### How the volume per atom of Ba2SrO3 (Cmcm) depends on pressure

I ran rigid-ion Morse in LAMMPS 22 Jul 2025 to find the pressure at which Ba2SrO3 (Cmcm) reaches a volume per atom of 18.7 Å³. The tolerance was 0.1 Å³. Any run would have to use one of 0, 1.5, 3, 4.5 and 6 GPa.

Starting at 0 GPa, I got 19.6 Å³. Right now the value is too high. Since pressure lowers the volume per atom, I moved to 3 GPa. The value there is 18.7 Å³. This is close enough to 18.7 Å³. The search ends after two runs.